### Selecting a crystal from the films that contain nitrogen by its ionisation energy

Among 8 films that contain nitrogen, we searched for one with an ionisation energy of 3.06 eV, within 0.10 eV, calculating one candidate at a time with CP2K at the PBEsol level. For each candidate, the table below gives the mean nearest-neighbour distance obtained in earlier calculations.

| candidate | crystal structure | film | mean nearest-neighbour distance (Å) |
|---|---|---|---|
| GeSnN2(010) | Ima2 | 11.5 Å | 1.9542 |
| YAl2N3(10-10) | P-3m1 | 13.4 Å | 1.9491 |
| YSc4N5(110) | C2/m | 9.1 Å | 2.0917 |
| Ca2BrN(11-20) | R-3m | 5.5 Å | 2.4628 |
| ZnGeN2(100) | Pna2_1 | 8.1 Å | 1.8506 |
| NbNO(110) | I4_1md | 8.4 Å | 1.8870 |
| AlN(0001) | P6_3/mmc | 8.4 Å | 1.9158 |
| CsCSN(100) | Pnma | 8.2 Å | 1.8036 |

Among films that contain nitrogen, a larger mean nearest-neighbour distance has mostly gone with a lower ionisation energy in earlier results, and the choice of candidates is guided by this. A first calculation for YAl2N3(10-10) gives 2.25 eV. The value lies below the target, and the next candidate, ZnGeN2(100), has a smaller mean nearest-neighbour distance of 1.8506 Å. It yields 5.58 eV. On a linear estimate from the two most recent results, the target corresponds to a mean nearest-neighbour distance near 1.9251 Å. The closest remaining candidate is AlN(0001), at 1.9158 Å. Its result is 5.46 eV. The search therefore concludes without finding a suitable crystal. According to the guiding rule and the values obtained so far, the mean nearest-neighbour distance of the wanted crystal should lie between 1.9158 Å and 1.9491 Å, but every untried candidate lies outside this window. The nearest value, 2.25 eV, was found for YAl2N3(10-10).